Searching crystals that contain titanium for a target formation energy

The question is which of 11 crystals that contain titanium has a formation energy of -3.040 eV/atom, within 0.100 eV/atom. I calculated candidates one at a time using SevenNet-0 in SevenNet.

Known mean atomic mass of the candidates:

| candidate | structure | mean atomic mass (u) |
|---|---|---|
| TiTa2N3 | Amm2 | 75.30 |
| TiHgN2 | P3m1 | 69.12 |
| TiNbO4 | I4_1/a | 34.13 |
| BaSr2Ti3O9 | Cmmm | 40.01 |
| TiO2 | C222_1 | 26.62 |
| ScTiAl2O6 | R3 | 24.28 |
| Zr3TiNb2N6 | C2/m | 49.28 |
| HfTi3O8 | Pm | 37.51 |
| TiWN2 | P-3m1 | 64.93 |
| TiVSi4 | Amm2 | 35.19 |
| CaTiCuO4 | I4mm | 30.78 |

Among crystals that contain titanium, a higher mean atomic mass has mostly gone with a higher formation energy in earlier results, so I let that guide which candidate to try.

I started with TiWN2, which gives -0.996 eV/atom.

Too high. I moved to CaTiCuO4, whose mean atomic mass is lower at 30.78 u, and got -2.126 eV/atom.

Since the result is above the target, I picked ScTiAl2O6, with a lower mean atomic mass of 24.28 u. Its result is -3.064 eV/atom.

That is close enough to -3.040 eV/atom, so the search ends with this crystal.